Of 9 crystals of space group P4mm, one is sought whose formation energy is -0.224 eV/atom, within 0.040 eV/atom. Runs use PBEsol in VASP 6.6.1, one candidate after another.

The mean nearest-neighbour distance of every candidate is already known from earlier calculations. The values are these.

| candidate | mean nearest-neighbour distance (Å) |
|---|---|
| ZrNbCN | 2.214 |
| ScGe2SbTe2 | 2.898 |
| AlPt2Ir2As | 2.421 |
| Al4CoCu2Ir | 2.519 |
| Mn3ZnAl5Cu3 | 2.555 |
| ScNbMnCo | 2.604 |
| SrTi2SnO6 | 2.013 |
| HfTiZnPd | 2.729 |
| Ag3Ir3Sb2 | 2.783 |

Earlier results suggest a rule for crystals of space group P4mm. Those with a larger mean nearest-neighbour distance mostly show a higher formation energy, and the next candidate is picked accordingly.

For ScNbMnCo, the first candidate, the formation energy is -0.181 eV/atom.

Above the target, so the search moves to a smaller mean nearest-neighbour distance. Mn3ZnAl5Cu3, with 2.555 Å, gives -0.207 eV/atom.

This crystal is the one sought. The search is complete after two runs.